Target: a band gap of 0.992 eV for SiGe3Sn2N8 (C2), within 0.020 eV. The setting varied is biaxial strain in the (001) plane, and each run uses PBE in Quantum ESPRESSO. Runs can be performed only at 0, +1.2, +2.4 and +3.6 %.

At +3.6 %, the first result is 0.621 eV.

An extreme setting was tried first and gave too low a value. The remaining options all lie on one side, so +1.2 % comes next: 1.004 eV.

This is within the tolerance, so the search ends.

By interpolation between the runs, the setting for exactly 0.992 eV is about +1.28 %.